We look for the biaxial strain in the (010) plane that brings the extinction coefficient at 589 nm of AgAuS2 (C2/m) to 2.505, to within 0.010, calculating with rev-vdW-DF2 in VASP. Calculations were possible only at 0, +0.75, +1.5 and +2.25 %.

At 0 %, the first calculation gives 2.587. With the first run at an extreme setting and its value too high, every remaining setting lies on one side of it. Of these, we take +0.75 % next, and it gives 2.504. The result is within the tolerance, so the search is complete after two runs in total.